Which of 13 crystals that contain aluminium has a minimum direct gap of 4.6 eV, within 0.2 eV? The minimum direct gap is calculated with HSE06@PBE in GPAW 26.7.0, one candidate at a time. The geometries come from an earlier relaxation with LDA.

For all candidates, the mean atomic mass is known in advance. It is given below.

```
candidate           mean atomic mass (u)
Al2GaInSe6 (R3)                       71
AlGa2InP4 (Cm)                        51
TaAlPb2O6 (P4/mmm)                    72
AlB2N3 (P6_3mc)                       15
NbAlPb2O6 (Pmm2)                      63
InAlN2 (R-3m)                         42
Al2CO (P-6m2)                         20
LaLuAl2O6 (I-42m)                     46
Al2GaN3 (P6_3mc)                      28
AlSb (zinc blende)                    74
AlGaIn6N8 (P3m1)                      56
ZnAlGaS4 (I-4)                        41
AlInO3 (P6_3/mmc)                     38
```

The choice follows a trend seen in earlier results for crystals that contain aluminium. Those with a higher mean atomic mass mostly have a smaller minimum direct gap. The search begins with AlGaIn6N8, which gives a minimum direct gap of 1.4 eV. The result is too low. We turn to a lower mean atomic mass and choose AlB2N3 (15 u). It yields 6.5 eV. From the last two results, a linear estimate gives a mean atomic mass of about 30 u. Among the remaining crystals, Al2GaN3 is nearest, at 28 u. The calculation gives 4.7 eV. This is the crystal that was sought.